Searching among films that contain hafnium for a target ionisation energy

Which of 9 films that contain hafnium has an ionisation energy of 7.270 eV, within 0.080 eV? To answer this, candidates are calculated one after another with r2SCAN in VASP. All structures used here had first been relaxed with PBEsol. Earlier calculations provide the band gap of each candidate, as listed below.

```
candidate        crystal structure                    film  band gap (eV)
HfO2(100)                   Pca2_1                  10.4 Å           4.65
Hf3S2O4(100)                     –   8 Å, S at the surface           1.93
Hf2Ti2SO7(100)                   –   8 Å, S at the surface           3.28
ZrHfSO3(010)                     –  10 Å, S at the surface           2.70
Zr4HfO10(101)                 I4/m                   8.5 Å           4.43
ZrHfO4(010)                     Pc                  15.1 Å           3.96
HfTeO(11-20)                  P3m1                   3.5 Å           2.43
HfPt2TeSe5(010)                 Cm                   3.8 Å           0.62
Hf2Sn3O10(001)                   –  8 Å, Hf at the surface           2.30
```

For films that contain hafnium, earlier results show that a larger band gap mostly goes with a higher ionisation energy, and the choice of candidates followed this trend. The first candidate is HfTeO(11-20), and its ionisation energy comes out as 6.176 eV. The result is below the target, so we choose a crystal with a larger band gap, namely ZrHfO4(010) (3.96 eV). It gives 7.378 eV. Too high, so a crystal with a smaller band gap is tried: Hf2Ti2SO7(100), at 3.28 eV, which gives 7.647 eV. The result of Hf2Ti2SO7(100) goes against the rule of thumb and lies further from the target, so the band gap does not explain everything. The search continues. Since the value is too high, the next candidate is ZrHfSO3(010), with a smaller band gap of 2.70 eV. Its result is 7.275 eV. This crystal meets the target within the tolerance, which ended the search after four runs.